At which biaxial strain in the (001) plane does the maximum zone-centre phonon frequency without LO shift of HfO2 (rutile) come to 741 cm⁻¹, within 4 cm⁻¹? This is determined with PBE in VASP. Calculations are available for -2, -1, 0, +1 and +2 % only.

The first calculation, at 0 %, results in 777 cm⁻¹.

As the result is too high and its dependence on the setting is not yet known, +2 % is tried as a second point. It yields 742 cm⁻¹.

This result lies within the tolerance, so no further runs are made.